We want the pressure at which the elastic constant C11 of BN (P-6m2) comes to 939 GPa, give or take 6 GPa, and we are finding it with rev-vdW-DF2 in Quantum ESPRESSO 7.5. Only 0, 1.5, 3 and 6 GPa are open to us as settings for the runs.

The first run, at 1.5 GPa, gives 919 GPa. Too low so far. To see which way the value moves, we ran a second point at 0 GPa and got 882 GPa.

From the last two points, a straight line hits the target at roughly 2.3 GPa. The closest setting on offer is 3 GPa, with a result of 950 GPa. The search ends without a match. The target of 939 GPa falls between the results for 1.5 GPa and 3 GPa, two neighbouring settings, yet both miss the tolerance. 3 GPa comes closest at 950 GPa, and interpolating linearly puts the target at roughly 2.5 GPa.